The task: find, among 8 crystals with the half-Heusler structure that contain tin, one with a band gap of 0.39 eV, to within 0.02 eV. Each candidate is calculated separately with MS2 in GPAW.

Earlier calculations give the mean nearest-neighbour distance of each candidate:

| candidate | mean nearest-neighbour distance (Å) |
|---|---|
| MgCuSn | 2.663 |
| LiAlSn | 2.769 |
| TiNiSn | 2.544 |
| HfNiSn | 2.613 |
| MgAuSn | 2.776 |
| NbRhSn | 2.658 |
| ZrNiSn | 2.631 |
| LiMgSn | 2.755 |

We use a trend from earlier results. In crystals with the half-Heusler structure that contain tin, the band gap is mostly smaller when the mean nearest-neighbour distance is larger.

For TiNiSn, the first candidate, the band gap is 0.43 eV. This is too high. So the next crystal should have a larger mean nearest-neighbour distance. We take HfNiSn, with mean nearest-neighbour distance 2.613 Å. It gives 0.40 eV. So this is the crystal we were looking for.